**Finding the biaxial strain in the (10-10) plane that gives Na2HCl (R-3m) a target strain normal to the plane**

We search for the biaxial strain in the (10-10) plane that sets the strain normal to the plane of Na2HCl (R-3m) to -0.4 % within 0.1 %. Each run uses PBE in VASP. Calculations are available only at -1, -0.5, +0.5 and +1 %.

We begin with -1 %, which gives 0.8 %.

The current result is too high. It is known that a crystal that is stretched in a plane usually gets thinner across it. This points to +0.5 %, which yields -0.4 %. It matches -0.4 % within the tolerance. The search ends after two runs.